Which strain along [0001] under uniaxial stress gives SiC (wurtzite) the band gap we want?

The task is to find the strain along [0001] under uniaxial stress at which SiC (wurtzite) has a band gap of 3.05 eV, within 0.01 eV. I use G0W0@PBE in ABINIT 10.8.3 for the calculations. For the structures themselves I relied on a prior relaxation with PBE. Keep in mind that the calculations cover just -1, -0.5, 0, +0.5 and +1 %. Values in between were not computed.

The first calculation is at 0 %. It gives 3.12 eV. Since the result is too high and one run shows no direction, I add a run at -1 %. It gives 3.19 eV.

A straight line through the last two runs reaches the target at about +1.00 %. The nearest setting available is +1 %, and it gives 3.05 eV. That is within the tolerance, which ends the search.